**Screening films that contain caesium for a target electron affinity**

Here we search 10 films that contain caesium for an electron affinity of 0.982 eV, allowing 0.100 eV either way. Every calculation is a PBEsol run in GPAW, made for one candidate before moving on. Before these calculations were made, each structure was relaxed using PBE. The following table lists the band gap of the candidates, as found in earlier calculations.

```
candidate       crystal structure                     film  band gap (eV)
CsI3(001)                    Pnma                    5.2 Å           1.93
Cs2KI3(001)                     –  11 Å, Cs at the surface           3.84
CsInI2(10-10)               P-3m1                   17.9 Å           2.38
CsKBr2(11-20)                R-3m                    9.9 Å           3.79
CsTlI2(10-10)               P-3m1                    4.5 Å           2.77
CsRbICl(11-20)                R3m                    7.7 Å           3.36
Cs2O(11-20)                  R-3m                   10.6 Å           0.60
Cs2PbCl6(111)               Fm-3m                   12.5 Å           1.52
CsRbPtCl6(110)              F-43m                    7.4 Å           2.09
CsClO3(100)                Pmn2_1                    6.6 Å           5.24
```

Previous results for films that contain caesium suggest that a larger band gap generally accompanies a smaller electron affinity. The choice of candidate is guided by this.

1. The search opens with CsKBr2(11-20), which gives 1.690 eV.
2. The result is above the target. The next candidate should have a larger band gap, and Cs2KI3(001), at 3.84 eV, gives 1.190 eV.
3. That is too high, so we turn to a crystal with a larger band gap: CsClO3(100), whose band gap is 5.24 eV. It gives 1.052 eV.

This crystal is therefore the one we wanted, found after three runs.